Nb2O5 (C2/m): effective electron mass as a function of biaxial strain in the (010) plane

The aim was to find the biaxial strain in the (010) plane at which the effective electron mass of Nb2O5 (C2/m) reached 0.62 mₑ, within 0.01 mₑ. This was determined by calculations with PBEsol in VASP. Only the settings -2, -1, 0, +1 and +2 % were accessible to the calculations.

The initial setting was 0 %, for which 0.58 mₑ was obtained. The value was below the target. To establish the direction of change, a second run was made at −2 %, and it gave 0.52 mₑ. Drawing a straight line through the two most recent results gave an estimate of about +1.3 %. At +1 %, the nearest setting available, the value was 0.62 mₑ. This met the target of 0.62 mₑ within the tolerance, and no further runs were made.